Which of 15 crystals of space group P-6m2 has a minimum direct gap of 1.613 eV, within 0.080 eV? We calculate the minimum direct gap for one candidate at a time, with PBE+D4 in CP2K.

For each candidate, earlier calculations provide the volume per atom. We list these values below.

| candidate | volume per atom (Å³) |
|---|---|
| Ga2SeS | 22.802 |
| GaTlS2 | 24.311 |
| GaTe | 29.682 |
| GaBPN | 14.542 |
| InTe | 35.465 |
| AlBN2 | 11.925 |
| Mg3ZnS4 | 20.426 |
| Al2SeS | 22.784 |
| GaSe | 24.279 |
| GaInSe2 | 26.803 |
| In2SeS | 27.702 |
| Mg2PCl | 23.147 |
| Mg3ZnO4 | 11.314 |
| GaInTe2 | 32.477 |
| La2Se2S | 34.427 |

The choice follows a trend from earlier results for crystals of space group P-6m2: a larger volume per atom mostly comes with a smaller minimum direct gap. The search begins with GaTe, at a minimum direct gap of 0.446 eV. The value falls short. We choose Mg3ZnS4, whose volume per atom of 20.426 Å³ is smaller. The calculation yields 1.631 eV. So this crystal is the one we want. The search ends.